Using Quantum ESPRESSO 7.5 at the PBEsol level, we looked for a crystal among 14 crystals that contain aluminium whose volume per atom is 16.3 Å³, within 0.5 Å³, one calculation at a time.

The table lists the known mean atomic mass of every candidate.

```
candidate,mean atomic mass (u)
NaAlGe (P4/nmm),40.9
TiTa2Al8W (Imm2),67.5
Y2ScAlGaN5 (Cm),39.0
Li3AlN2 (I4_1/amd),12.6
Al2B3As2P3 (Imm2),32.9
AlGa2InAs4 (I-42m),72.6
Al4As3P (P-43m),45.5
YScAl4N6 (Cm),27.2
AlCoAg2 (P3m1),75.4
NbAl5 (P6_322),38.0
Zr2HfAl3Ni3 (Amm2),68.7
Sc2AlN3 (P-3m1),26.5
AlIn2B3As6 (Cm),61.5
VMnAl2B2 (Amm2),30.2
```

Among earlier results for crystals that contain aluminium, those with a higher mean atomic mass mostly have a larger volume per atom, which guides the choice here.

1. The search starts with YScAl4N6, giving 11.9 Å³.
2. That is too low, so next is a crystal with a higher mean atomic mass: NaAlGe, at 40.9 u. It gives 21.1 Å³.
3. Linearly, the target should lie at a mean atomic mass of about 33.8 u. The nearest remaining crystal is Al2B3As2P3 (32.9 u), which gives 15.6 Å³.
4. Since the value falls short, we chose NbAl5, with a higher mean atomic mass of 38.0 u, and obtained 16.0 Å³.

This crystal matches the target of 16.3 Å³, and the search stops.